# Finding the biaxial strain in the (001) plane at which K2PtBr6 (Fm-3m) reaches a target volume per atom

To answer at which biaxial strain in the (001) plane the volume per atom of K2PtBr6 (Fm-3m) reaches 28.18 Å³ within 0.04 Å³, runs with LDA in VASP are carried out. Only the settings -1.5, 0, +1.5 and +3 % were available for the runs.

The first run, at 0 %, gives 27.69 Å³.

It is known that stretching a crystal usually gives it more volume. With the present value too low, the next run therefore uses +3 %, which yields 28.16 Å³.

With this value inside the tolerance, the search is complete after two runs.